Finding the volume per atom that gives a target pressure for Zr (fcc)

For Zr (fcc), I searched for the volume per atom that gives a pressure of 3.1 GPa within 0.4 GPa, using revPBE in the unnamed plane-wave code. The setting can only take the values 20.805, 21.751, 22.697, 23.228, 23.642, 24.588, 25.534 and 26.479 Å³.

First run, at 24.588 Å³: −3.0 GPa. The value so far is too low. Since a smaller volume means a higher pressure, the next setting to try is 23.228 Å³, which gives 1.7 GPa. The last two runs, joined by a straight line, reach the target at roughly 22.82 Å³. At 22.697 Å³, the nearest possible setting, the result is 3.9 GPa. The search ends without a setting inside the tolerance. 3.1 GPa lies between the results of the neighbouring settings 22.697 Å³ and 23.228 Å³. Of the two, 22.697 Å³ is closer, with 3.9 GPa. Drawing a straight line between both results gives about 22.89 Å³ at the target.